At which thickness of a hydrogen-capped film with (110) faces does SiGe (zinc blende) reach a band gap of 0.849 eV, within 0.030 eV? This is answered with AM05 calculations in SIESTA 5.4.2. The structures were not relaxed with the method used here but with PBEsol. Only the settings 5.9, 9.8, 13.7 and 17.6 Å are available for calculation.

The search starts at 13.7 Å, which gives 0.953 eV.
The value lies too high. To find which way to go, the next run is at 17.6 Å, and it gives 0.867 eV.
This result matches the target of 0.849 eV within the tolerance. The search ends here, after two runs.